The task is to pick, from 11 crystals of 5 elements, a crystal whose effective electron mass is 0.609 mₑ, within 0.060 mₑ. The effective electron mass is computed with r2SCAN+D3(BJ) in VASP 6.6.1, one candidate after another.

From earlier calculations, the band gap of each candidate is already known:

```
candidate       structure  band gap (eV)
GaSb3Te2Se2S2          Cm          0.532
ZnH10C10N2Cl4      P2_1/c          2.446
Bi3SbTe3SeS2           Cm          0.454
Bi3SbTeSe3S2           Cm          0.526
Bi3Sb3Te3Se4S2         P1          0.815
SnH20Se2C8Cl4      P2_1/c          3.065
CuPbH12N2O6           P-1          1.449
Al7GaTe3Se3S2          Pm          1.344
GaSb3Te2Se3S           Cm          0.490
Ga3InTe2SeS            Cm          0.671
GaSb3Te2SeS3           Cm          0.519
```

Earlier results for crystals of 5 elements suggest that a larger band gap usually goes with a larger effective electron mass, and we use that to guide the choice.

I started with Ga3InTe2SeS, whose effective electron mass comes out as 0.173 mₑ. That falls short, so the next candidate is Al7GaTe3Se3S2, with a larger band gap of 1.344 eV. Its result is 0.577 mₑ. So this is the one, and the search ends after two runs.